I searched 12 crystals that contain chromium for an effective hole mass of 0.4 mₑ, with a tolerance of 0.1 mₑ, calculating one candidate at a time with PBEsol in Quantum ESPRESSO. Here is the band gap for each candidate, taken from earlier calculations:

| candidate | structure | band gap (eV) |
|---|---|---|
| Mg2CrWO8 | Amm2 | 2.63 |
| NaCrO2 | C2/m | 1.45 |
| TaNbCr2O8 | Imm2 | 0.64 |
| Na2CrO4 | Cmcm | 2.81 |
| MgCrO4 | Cmcm | 2.35 |
| CrAuS2 | R-3m | 0.45 |
| Cr2CuAgO4 | C2/m | 0.63 |
| CrCl2 | Pnn2 | 0.75 |
| CrAg2O4 | Cmcm | 0.94 |
| Li12CrMoN8 | P-4m2 | 1.93 |
| CrBeN2 | P6_3/mmc | 0.50 |
| CaCr2O4 | I4_1/amd | 1.37 |

Among crystals that contain chromium, a larger band gap has mostly gone with a larger effective hole mass in earlier results. I relied on that when picking candidates.

For CrCl2, my first candidate, the effective hole mass is 6.1 mₑ. With the value too high, the next candidate is CrAuS2, with a smaller band gap (0.45 eV). It yields 0.4 mₑ. So this is the crystal I was looking for.